The task is to find, among 15 crystals that contain phosphorus, one with a band gap of 1.1 eV, within 0.1 eV. Candidates are calculated one after another with r2SCAN in GPAW. Before these calculations, all structures were relaxed with a different method, PBE.

The mean atomic mass of each candidate is already known and is listed below.

| candidate | structure | mean atomic mass (u) |
|---|---|---|
| Ga3InBi3P | R3m | 123 |
| Na3VP2Cl2 | Fmm2 | 32 |
| Al2AsP | P3m1 | 40 |
| Al5As2P3 | Imm2 | 38 |
| Al3As2P | P3m1 | 44 |
| In3AsP2 | I-4m2 | 80 |
| Al7As6P | Imm2 | 48 |
| SrPd2AsP | P4mm | 81 |
| Ga2AsP | P3m1 | 61 |
| Li2TaPO6 | P4/m | 32 |
| AlGa2P3 | I-4m2 | 43 |
| Nb2AsP | Imm2 | 73 |
| Ga2In3P5 | Imm2 | 64 |
| In2AsP | P-4m2 | 84 |
| Pd8PI | P-4 | 101 |

Earlier results for crystals that contain phosphorus show that those with a higher mean atomic mass mostly have a smaller band gap, and we use this to guide the choice. The search begins with Li2TaPO6, for which the band gap is 2.3 eV. The value is too high. Ga2In3P5, whose mean atomic mass is higher at 64 u, comes next and gives 1.1 eV. That is within the tolerance, so the search ends with this crystal.